At which biaxial strain in the (0001) plane does the minimum direct gap of AlGa2InS6 (R3) reach 0.95 eV, within 0.01 eV? This is answered with PBEsol calculations in GPAW 26.7.0. Calculations can be carried out only at the following settings: -1.2, 0, +1.2 and +2.4 %.

At 0 %, the first run gives 1.12 eV.

A second run at +1.2 % is needed, as the value is too high and one point does not show the direction. It gives 1.05 eV.

The last two runs, joined by a straight line, put the target near +2.9 %. +2.4 % is the closest available setting and gives 0.95 eV.

That result lies within the tolerance, so the search stops here after three runs.